I went looking among 11 crystals that contain tin for one with a band gap of 3.91 eV (tolerance 0.10 eV), running VASP with SCAN on one candidate after another. I should mention that the geometries were relaxed beforehand with PBE.

The mean atomic mass is already known for every candidate, and I list it below.

```
candidate   structure  mean atomic mass (u)
SrHfSnPbO6       Pmmm                 68.80
V2CoNi3Sn2      Pn-3m                 71.79
GeSnN2           Ima2                 54.84
Si7Ge3Sn3C         Cm                 55.90
GeSnO4           Cmmm                 42.56
Mg2SiSnO6          R3                 29.14
KLuSn2O6         Amm2                 54.75
FeWSn2           P2_1                119.28
HfSnPb2O6        Amm2                 80.76
Sr2ZrSnO6      P4/mbm                 48.12
Si2GeSnO8        Cmmm                 31.29
```

Earlier results for crystals that contain tin show that those with a higher mean atomic mass mostly have a smaller band gap, so I used that to guide my choice.

For Si7Ge3Sn3C, my first calculation, I got 0.00 eV.

As the last result was too low, the search moved to a lower mean atomic mass and took Mg2SiSnO6 (29.14 u), giving 3.94 eV.

That makes this the crystal I was after, matching 3.91 eV closely enough.